Target for MnFeNi6 (P4/mmm): mean nearest-neighbour distance of 2.4942 Å, tolerance 0.0010 Å. The setting varied is shear strain between [110] and [001]. Calculations use MACE-MPA-0 in MACE. We can compute at 0, +1.2, +2.4 and +3.6 %, and at no setting in between.

Run 1: 0 %, result 2.5025 Å. Run one sat at the edge of the available settings and came out too high. With one side left to search, +2.4 % is next. Result: 2.4851 Å. A straight line through the last two runs reaches the target near +1.1 %. Nearest available setting +1.2 % gives 2.4947 Å. Close enough to the target of 2.4942 Å. Search finished.